Searching crystals of space group P3m1 that contain nitrogen for a given lattice parameter a

Our goal is to find, among 8 crystals of space group P3m1 that contain nitrogen, a crystal with a lattice parameter a of 3.8790 Å, to within 0.0400 Å. The lattice parameter a is calculated with rev-vdW-DF2 in VASP, one candidate at a time.

We don't have to calculate the mean atomic mass. It is already known for all candidates:

| candidate | mean atomic mass (u) |
|---|---|
| ZrPbAsN | 96.8 |
| P4IN | 44.1 |
| As4IN | 73.4 |
| AlInBN3 | 32.4 |
| AlIn2B3N6 | 31.1 |
| Sb4IN | 104.7 |
| Bi4IN | 162.8 |
| YAl2BN4 | 26.2 |

To choose the next candidate, we lean on earlier results for crystals of space group P3m1 that contain nitrogen, which show that those with a higher mean atomic mass mostly have a larger lattice parameter a. First up is As4IN, with a lattice parameter a of 3.5185 Å. With the value below the target, ZrPbAsN is tried next for its higher mean atomic mass of 96.8 u. The result is 3.4664 Å. With ZrPbAsN we actually got further from the target, which the rule of thumb didn't predict. Clearly the mean atomic mass doesn't decide everything. As the result falls short of the target, Bi4IN, with a higher mean atomic mass of 162.8 u, is calculated next and gives 3.9447 Å. The result exceeds the target, so a lower mean atomic mass is needed. Sb4IN has 104.7 u and gives 3.8798 Å. This is the crystal we were looking for, so the search ends here.